Finding the pressure that gives HfNbSe4 (P2/m) the wanted density

The task is to find the pressure at which the density of HfNbSe4 (P2/m) reaches 7.44 g/cm³, within 0.03 g/cm³. We answer this with r2SCAN+D3(BJ) calculations in VASP. You can pick from 0, 1, 2, 3 and 4 GPa, and no other settings are possible for the runs.

At 0 GPa, our first calculation gives 6.98 g/cm³. The result so far is too low. Since pressure raises the density, the next run uses 2 GPa, which gives 7.32 g/cm³. Drawing a straight line through the last two results, the target lies near 2.7 GPa. The nearest available setting, 3 GPa, gives 7.45 g/cm³. This value is close enough to the target, and we stop after three runs.